Using PBEsol in GPAW, we compute the ionisation energy of 11 films that contain phosphorus one by one until a candidate reaches 5.500 eV within 0.100 eV.

Earlier calculations provide the band gap of each candidate, listed in the following table.

```
candidate        crystal structure                   film  band gap (eV)
RbPC2N2(100)                     –  9 Å, P at the surface            2.8
Lu2BiP(11-20)                 R-3m                  4.0 Å            0.7
B2PN(11-20)                   P3m1                  7.2 Å            0.9
Li3P(10-10)               P6_3/mmc                 10.9 Å            0.4
Al6Sb3As2P(010)                 Cm                 18.7 Å            0.4
InBP2(11-20)                   R3m                  7.3 Å            0.5
Ca4SbPO(100)                  I4mm                  4.5 Å            1.0
K4ZnP2(11-20)                 R-3m                  5.6 Å            0.6
CdSnP2(11-20)                  R3m                  4.2 Å            1.3
Ga2AsP(11-20)                  R3m                  4.0 Å            0.6
Mg2PCl(11-20)                P-6m2                  4.5 Å            1.9
```

Earlier results for films that contain phosphorus show that those with a larger band gap mostly have a higher ionisation energy, and this guides the choice of candidates. For InBP2(11-20), the first candidate, the calculation gives 5.027 eV. A larger band gap should raise the result, so we calculate B2PN(11-20), with 0.9 eV, and find 4.921 eV. B2PN(11-20) departs from the expected trend and moves the value away from the target. Other factors than the band gap play a role, and the search continues. Since the result is too low, the next candidate has a larger band gap. CdSnP2(11-20) (1.3 eV) gives 5.524 eV. This makes it the crystal sought, and the search stops here.